### Setting the in-plane stress of MgHg3SeS3 (Pm) through the biaxial strain in the (001) plane

For MgHg3SeS3 (Pm), I look for the biaxial strain in the (001) plane at which the in-plane stress comes to 0.65 GPa, within 0.10 GPa, using PBE in VASP 6.6.1. Keep in mind that the setup allows -2, -1, +1 and +2 % and nothing else.

At -2 %, the first run comes out at -1.41 GPa.
At this point the result is too low, and more stretching needs more tensile stress. That points to +1 %, and the run there gives 0.69 GPa.
That is within the tolerance, and the search stops here.
Interpolating between the results, I estimate exactly 0.65 GPa at about +0.94 %.